Calculations with PBEsol in GPAW are used to determine the thickness of a film with (10-10) faces at which LiGaS2 (P-3m1) has a minimum direct gap of 1.442 eV, within 0.010 eV. Runs can be carried out at 9.2, 12.2, 15.3 and 18.3 Å, and at no other settings.

The first run, at 15.3 Å, gives 1.490 eV.

The value is too high. Since one run alone does not indicate the direction, a second calculation follows at 9.2 Å, yielding 1.642 eV.

The previous step was in the wrong direction. A run on the opposite side, at 18.3 Å, yields 1.444 eV.

With this value inside the tolerance, no further runs are needed.

A complete record of the runs, in the order they were made, is given below.

| thickness (Å) | minimum direct gap (eV) |
|---|---|
| 15.3 | 1.490 |
| 9.2 | 1.642 |
| 18.3 | 1.444 |